### Among crystals that contain gallium: a crystal with a specified minimum direct gap

Target: a minimum direct gap of 0.372 eV, within 0.090 eV, among 10 crystals that contain gallium. Each candidate is calculated in turn using PBE in GPAW 26.7.0. The geometries used were relaxed with r2SCAN in advance.

The table gives the known mean atomic mass for every candidate.

| candidate | mean atomic mass (u) |
|---|---|
| ScAl2GaN4 (P4/mmm) | 28.08 |
| AlGa3P2N2 (Cm) | 40.76 |
| GaB2PN2 (P3m1) | 25.06 |
| Ga3Sb2P (Imm2) | 80.61 |
| GaCdS2Cl (P2/m) | 56.34 |
| AlGaBAs3 (P3m1) | 55.38 |
| Al2GaAs3 (P3m1) | 58.08 |
| Ga2O3 (Pna2_1) | 37.49 |
| AlGa2N3 (Imm2) | 34.74 |
| AlGa2SbAs2 (I-4m2) | 73.01 |

Earlier results suggest that, within crystals that contain gallium, the minimum direct gap is mostly smaller where the mean atomic mass is higher. This informs the next choice. Candidate one is Ga3Sb2P: 0.184 eV. As the value is below the target, AlGa2SbAs2 is chosen next for its lower mean atomic mass of 73.01 u. It yields 0.357 eV. The search ends with this crystal, which meets the target after two runs.